A wanted density among crystals that contain tungsten: work so far

The question is which of 11 crystals that contain tungsten has a density of 12.45 g/cm³, within 0.40 g/cm³. I answer it by calculating the candidates one after another with SevenNet-0 in SevenNet.

The following table lists the known mean atomic mass for each candidate.

```
candidate         mean atomic mass (u)
AlRu8W3 (R3m)                    115.6
TaNbWP3 (Amm2)                    91.8
AlW2N3 (Immm)                     72.8
CrW2MoN4 (P-3m1)                  71.5
HfW3Mo2N6 (C2/m)                  83.8
Sr2CuWO6 (Fm-3m)                  51.9
W7Mo (C2/m)                      172.9
CsW2Se6 (Fd-3m)                  108.3
Ba2CaWO6 (I4/m)                   59.5
HfTaW (Imma)                     181.1
Ni4W (I4/m)                       83.7
```

Earlier results for crystals that contain tungsten indicate that the density tends to be higher when the mean atomic mass is higher, so I chose candidates with this in mind. First I calculated Ba2CaWO6, and the density is 6.38 g/cm³. The value is below the target. I therefore chose AlRu8W3, with its higher mean atomic mass of 115.6 u, and got 12.53 g/cm³. This crystal is the one that matches the target of 12.45 g/cm³, so the search is complete.